**On the biaxial strain in the (0001) plane at which ZnBeS2 (R3m) attains a set mean nearest-neighbour distance**

At which biaxial strain in the (0001) plane does the mean nearest-neighbour distance of ZnBeS2 (R3m) come to 2.1550 Å, within 0.0010 Å? Calculations with r2SCAN, run in VASP 6.6.1, are used to answer this. No settings other than -1.6, -0.8, 0, +0.8 and +1.6 % are available for runs.

First, 0 % is tried, giving 2.1634 Å.

The value so far is too high. Since stretching a crystal usually moves its atoms apart, -0.8 % was run next. It gave 2.1581 Å.

The last two runs, joined by a straight line, point to about -1.27 %. At -1.6 %, the nearest available, 2.1530 Å is obtained.

A target of 2.1550 Å falls between the results of the adjacent settings -1.6 % and -0.8 %. Both miss the tolerance. The best available is -1.6 %, at 2.1530 Å. The target is reached at about -1.29 % on a straight line between the two results.

The runs are collected in the following table, in the order in which they were carried out.

```
strain (%)  mean nearest-neighbour distance (Å)
0                                        2.1634
-0.8                                     2.1581
-1.6                                     2.1530
```